**Looking through crystals that contain scandium for a given minimum direct gap**

I looked for a crystal among 15 crystals that contain scandium whose minimum direct gap is 1.42 eV, allowing 0.20 eV either way, using LAK in VASP 6.6.1 on one candidate at a time. For reference, here is the formation energy of every candidate from earlier calculations.

```json
[
  {"candidate": "ScGaO3", "structure": "R3m", "formation energy (eV/atom)": -2.7477},
  {"candidate": "ScAlN2", "structure": "P4/mmm", "formation energy (eV/atom)": -1.5150},
  {"candidate": "KScHf2O6", "structure": "I-42m", "formation energy (eV/atom)": -3.4896},
  {"candidate": "ScAl2N3", "structure": "P3m1", "formation energy (eV/atom)": -1.5453},
  {"candidate": "ScGaInN3", "structure": "P3m1", "formation energy (eV/atom)": -0.6951},
  {"candidate": "YSc2N3", "structure": "I4/mmm", "formation energy (eV/atom)": -1.9701},
  {"candidate": "LuScIn2N4", "structure": "Cm", "formation energy (eV/atom)": -0.9717},
  {"candidate": "ScAl3N4", "structure": "P-43m", "formation energy (eV/atom)": -1.5434},
  {"candidate": "ScAl2InO6", "structure": "P-3m1", "formation energy (eV/atom)": -3.1310},
  {"candidate": "Sc2Si2O7", "structure": "C2/m", "formation energy (eV/atom)": -3.5027},
  {"candidate": "ScTaPb2O6", "structure": "Amm2", "formation energy (eV/atom)": -2.7318},
  {"candidate": "ScGaIn4N6", "structure": "P3", "formation energy (eV/atom)": -0.5316},
  {"candidate": "LuScF6", "structure": "P2/m", "formation energy (eV/atom)": -4.4051},
  {"candidate": "YScGaN3", "structure": "Imm2", "formation energy (eV/atom)": -1.2625},
  {"candidate": "Sc2TeO2", "structure": "I4/mmm", "formation energy (eV/atom)": -2.9468}
]
```

The choice is guided by earlier results for crystals that contain scandium, where a higher formation energy has mostly come with a smaller minimum direct gap.

1. I start with KScHf2O6, which gives 3.66 eV.
2. To bring the value down I go to a higher formation energy: ScAl2N3 at −1.5453 eV/atom gives 3.60 eV.
3. Too high, so I move to a higher formation energy and pick ScGaInN3 (−0.6951 eV/atom). The result is 2.36 eV.
4. That is too high, so I take a crystal with a higher formation energy: ScGaIn4N6, with −0.5316 eV/atom. It gives 1.36 eV.

This is the crystal I was looking for.